This section searches for the biaxial strain in the (0001) plane that gives NaNbSe2 (P6_3/mmc) a strain normal to the plane of −1.0 %, with a tolerance of 0.1 %. All runs use MACE-MPA-0, as implemented in MACE 0.3.16. The available settings are limited to -2.4, -1.2, +1.2 and +2.4 %.

The first run, at −1.2 %, gives 0.6 %. Given that a crystal that is stretched in a plane usually gets thinner across it and that the present value is too high, the next run uses +1.2 %. Its result is −0.5 %. A straight line through the two latest runs meets the target at roughly +2.3 %. The next run is therefore at +2.4 %, the nearest available setting, giving −1.0 %. This meets the target of −1.0 % within the tolerance, and no further runs are needed.

The table below lists all runs described above, in the order in which they were performed.

<table>
<tr><th>strain (%)</th><th>normal strain (%)</th></tr>
<tr><td>−1.2</td><td>0.6</td></tr>
<tr><td>1.2</td><td>−0.5</td></tr>
<tr><td>2.4</td><td>−1.0</td></tr>
</table>